Which strain along [001] under uniaxial stress gives ZnSi2GeN4 (I-4) a volume per atom of 11.121 Å³? We accept any result within 0.004 Å³. To find out, we run PBEsol calculations in Quantum ESPRESSO 7.5. Keep in mind that only a few settings are available. They are -3, -2, -1 and 0 %.

First we try 0 %. We obtain 11.178 Å³.

The current value is too high. Here the physics helps, since stretching a crystal usually gives it more volume. The next setting is therefore -1 %. It gives 11.149 Å³.

Draw a straight line through the last two runs. It reaches the target at about -2.0 %. The nearest available setting is -2 %, which gives 11.123 Å³.

We have hit the target within the tolerance. The search is over.